Among 10 crystals of four elements, the task is to find one with an effective electron mass of 0.7 mₑ, within 0.1 mₑ. Candidates were run with PBE in VASP, one by one. The band gap of each candidate is known from earlier calculations and listed below.

```
candidate    structure  band gap (eV)
BaAl2B2O7          R32          4.674
Al2Ga5As5P2        R3m          0.666
KScCd2F8            Cm          3.592
B4Sb2AsP            Pm          0.518
K2MgSiO4         F-43m          2.820
Mg2Cd3Hg3S8       P222          0.883
HgPb3Se2S2          Cm          0.485
Al5In3As2P6         C2          1.597
CsAuC2N2           R-3          3.764
VCu3SeS3           R3m          0.941
```

Among crystals of four elements, a larger band gap has mostly gone with a larger effective electron mass in earlier results, and the search uses this. A first calculation for Al2Ga5As5P2 yields an effective electron mass of 0.1 mₑ. That is too low, so a crystal with a larger band gap comes next: K2MgSiO4, with a band gap of 2.820 eV. It gives 0.5 mₑ. Drawing a straight line through the two most recent results gives a band gap of roughly 3.897 eV. Among those left, CsAuC2N2 (3.764 eV) is nearest, and its result is 0.9 mₑ. A linear estimate from the last two results points to a band gap near 3.292 eV. The closest remaining candidate is KScCd2F8, at 3.592 eV, which yields 0.7 mₑ. This crystal is the one we were looking for, so the search stops here.